### Drude plasma energy of Ca (fcc) as a function of shear strain between [001] and [110]

Target: Drude plasma energy of Ca (fcc) at 4.112 eV ± 0.001 eV. Variable: shear strain between [001] and [110]. Method PBEsol, program unnamed. Runs are available only at 0, +1.5, +3 and +4.5 %.

Start at 0 %. Result: 4.114 eV. Result of the first run is above the target. That run already sat at the limit of the range, so the search can only move one way. +3 % gives 3.982 eV. Bracketed by 0 % and +3 %. Run at +1.5 %, in between: 4.111 eV. This is within the tolerance around the target of 4.112 eV, so the search ends here after three runs. Interpolated setting for exactly 4.112 eV: about +1.00 %.